### Finding a given longitudinal speed of sound among crystals that contain lead

Which of 11 crystals that contain lead has a longitudinal speed of sound of 3.120 km/s, within 0.060 km/s? I calculated the longitudinal speed of sound for one candidate at a time, using PET-OMAD-S in UPET 0.3.1.

Below is the volume per atom of each candidate, taken from earlier calculations.

```
candidate             volume per atom (Å³)
GePb (zinc blende)                  31.600
Sr2Hf2Pb2As (Cc)                    27.520
Si3Ge2PbC2 (Cmm2)                   16.873
Cs4SnPbCl12 (P4/mmm)                31.155
BaMo2PbO8 (I-4)                     15.579
ZnPb2Te3 (P-3m1)                    29.484
SrPb3Te4 (Pm-3m)                    34.216
CdPb2TeSe2 (Immm)                   27.747
WPbS4 (I4_1/a)                      24.539
HgPbTeS (P4/mmm)                    26.939
Pd6SnPb (Fm-3m)                     16.066
```

Among crystals that contain lead, a larger volume per atom has mostly gone with a lower longitudinal speed of sound in earlier results. That guided the choice here.

1. First candidate: SrPb3Te4, giving 2.851 km/s.
2. Below the target. GePb has a smaller volume per atom, 31.600 Å³, and gives 2.665 km/s.
3. Contrary to expectation from volume per atom, the result for GePb lies further from the target. The search continues with another candidate. Since the value is too low, the next choice is CdPb2TeSe2, whose volume per atom is smaller at 27.747 Å³. The result is 3.121 km/s.

This is the crystal I was looking for, so the search ends here.